Tuning the mean nearest-neighbour distance of SiSn (P6_3mc) through the biaxial strain in the (0001) plane

The question was at which biaxial strain in the (0001) plane the mean nearest-neighbour distance of SiSn (P6_3mc) reached 2.6013 Å, within 0.0009 Å. We answered it with MACE-MPA-0 calculations in MACE. The available settings were -1.5, -1, -0.5 and 0 %. No others could be used.

First we tried 0 %. That gave 2.6069 Å. So far the result was too high. It is known that stretching a crystal usually moves its atoms apart. That pointed to -1 % as the next setting. The run gave 2.5956 Å.

From the last two runs, a straight line gave about -0.50 %. We took -0.5 %, the closest available. It gave 2.6018 Å. That met the tolerance. The search was over after three runs.